The question is which pressure brings the lattice parameter b of TiVSi2 (Cmmm) to 4.150 Å, within 0.008 Å. Each run uses PBE in SIESTA. Available settings for runs: 0, 4, 8 and 12 GPa, and none in between.

The search starts at 0 GPa and gets 4.267 Å. So far the result is too high, and pressure usually shortens the lattice parameters. The search therefore moves to 8 GPa: 4.155 Å. That meets the target of 4.150 Å within tolerance. The search stops here, after two runs.